Using VASP with mBJ, I searched for the biaxial strain in the (001) plane at which the minimum direct gap of MgZn4CdO6 (P2/m) comes to 2.774 eV, within 0.006 eV. These runs start from structures that r2SCAN had already relaxed. The runs are limited to the following settings: -1.6, -0.8, 0, +0.8 and +1.6 %.

At 0 % the result is 2.832 eV.

Above target. To see which way to go, the next run is at +1.6 %, with 2.775 eV.

That meets the target of 2.774 eV within the tolerance. The search is finished.